Which of 12 crystals that contain carbon has a shear modulus of 144 GPa within 4 GPa? The shear modulus is calculated with PET-MAD-S 1.6 in UPET, one candidate at a time. The table lists the formation energy of each candidate from previous calculations.

```
candidate   structure  formation energy (eV/atom)
HfMoC2         P4/mmm                       −0.49
Zr4CN3          Pm-3m                       −1.79
TaSi2Ge2C        P3m1                        0.23
Sn5C3           P-43m                        0.94
Zr2NbCN2         Imm2                       −1.48
TaNb4C5          Amm2                       −0.34
Si2GeSn2C3         Cm                        0.58
TaWMo2C4        P-6m2                       −0.14
WSi3C4           P3m1                       −0.04
LuYP4C4          P4/m                        0.23
Ta2NbWC4          R3m                       −0.49
Hf2V2CN3         C2/m                       −1.36
```

The choice uses the trend found earlier for crystals that contain carbon: a higher formation energy mostly comes with a lower shear modulus. We start with Zr4CN3, whose shear modulus comes out as 149 GPa. Since the result is too high, we turn to a higher formation energy and take Zr2NbCN2 (−1.48 eV/atom). It gives 141 GPa. This is the crystal sought, and the search ends.